## Screening of crystals of space group C2/m for a target mean nearest-neighbour distance

Among 10 crystals of space group C2/m, the one with a mean nearest-neighbour distance of 2.1216 Å, within 0.0200 Å, is sought. The mean nearest-neighbour distance is calculated for one candidate at a time with r2SCAN in the unnamed plane-wave code. For all candidates, the mean atomic mass is available beforehand. The values are listed below.

```
candidate   mean atomic mass (u)
GaIn2Ag3S6                    68
Ti2Mo5                        82
LiGaCo2O4                     32
Hf2TiNbC4                     68
TiTa2NbO8                     53
Zn3SnO4                       47
Ce3TiO8                       50
Al2Ga2SnO8                    34
CoMo2S4                       54
SiGeO4                        27
```

Candidates were chosen with reference to earlier results for crystals of space group C2/m, which show that a higher mean atomic mass mostly goes with a larger mean nearest-neighbour distance.

For CoMo2S4, the first candidate, the mean nearest-neighbour distance is calculated to be 2.3242 Å. As the value exceeds the target, a candidate with a lower mean atomic mass is chosen, namely Zn3SnO4 (47 u), which yields 2.1119 Å. This crystal is thus the one sought, and no further candidates were calculated. In total, two runs were made.